Searching crystals of space group Pm for a chosen mean nearest-neighbour distance

Using WC in SIESTA, we calculate the mean nearest-neighbour distance of 9 crystals of space group Pm one at a time until one reaches 2.719 Å, within 0.010 Å.

For each candidate, the table gives the known mean atomic mass.

```json
[
  {"candidate": "TiV2WO8", "mean atomic mass (u)": 38.5},
  {"candidate": "Ni3Pd3Sn2", "mean atomic mass (u)": 91.6},
  {"candidate": "TiNi2PtSi4", "mean atomic mass (u)": 59.1},
  {"candidate": "ZnCd3Te2S2", "mean atomic mass (u)": 90.2},
  {"candidate": "Sr6CaLa7", "mean atomic mass (u)": 109.9},
  {"candidate": "Si7Ge9", "mean atomic mass (u)": 53.1},
  {"candidate": "Cd4TeSeS2", "mean atomic mass (u)": 90.0},
  {"candidate": "Pt4Si3Ge", "mean atomic mass (u)": 117.2},
  {"candidate": "TaWTe3Se", "mean atomic mass (u)": 137.8}
]
```

The choice follows a trend seen in earlier results for crystals of space group Pm. Those with a higher mean atomic mass mostly have a larger mean nearest-neighbour distance.

We begin the search with Pt4Si3Ge and obtain 2.447 Å.

That is too low, so we turn to a crystal with a higher mean atomic mass: TaWTe3Se, with 137.8 u. It gives 2.722 Å.

The result lies within the tolerance of the target, which makes this the crystal we seek.